**Density of Fe2CoNi (P2/m) as a function of biaxial strain in the (100) plane**

Target: density of Fe2CoNi (P2/m) at 8.43 g/cm³ ± 0.01 g/cm³. Variable: biaxial strain in the (100) plane. Method EAM, program LAMMPS. Runs are available only at -2.4, -1.6, -0.8 and 0 %.

First run at 0 % gives 8.33 g/cm³. Value so far is too low. Since stretching a crystal usually lowers its density, the next setting is −1.6 %, which gives 8.52 g/cm³. From a linear fit to the last two runs, target near −0.84 %. Closest setting −0.8 % gives 8.43 g/cm³. That meets the tolerance. No further runs needed.